The task is to identify which of 10 crystals of the Cu3Au type has a density of 14.100 g/cm³ within 0.300 g/cm³. Candidates are calculated one after another with WC, using Quantum ESPRESSO.

The candidates are listed below together with their mean atomic masses, which are known in advance.

\begin{tabular}{lr}
\hline
candidate & mean atomic mass (u) \\
\hline
ScIn3 & 97 \\
Nb3Sn & 99 \\
FePd3 & 94 \\
TaRu3 & 121 \\
ScPt3 & 158 \\
LaIn3 & 121 \\
Cu3Au & 97 \\
ScAl3 & 31 \\
YIn3 & 108 \\
ZrZn3 & 72 \\
\hline
\end{tabular}

The choice of the next candidate was guided by earlier results for crystals of the Cu3Au type, according to which the density mostly rises with the mean atomic mass.

Starting with Cu3Au, a value of 12.566 g/cm³ is obtained. With the result below the target, YIn3 is selected next for its higher mean atomic mass of 108 u. This yields 7.519 g/cm³. The result for YIn3 departs from the target despite the rule of thumb. Since the mean atomic mass is evidently not all that matters, the search is continued with the remaining candidates. Since the value is too low, the search moves to a higher mean atomic mass. For ScPt3, with 158 u, 16.861 g/cm³ is obtained. A crystal with a lower mean atomic mass is required because the result lies above the target. TaRu3, with a mean atomic mass of 121 u, is calculated next and gives 13.953 g/cm³. This crystal is thus the one sought, and no further candidates were calculated. In total, four runs were made.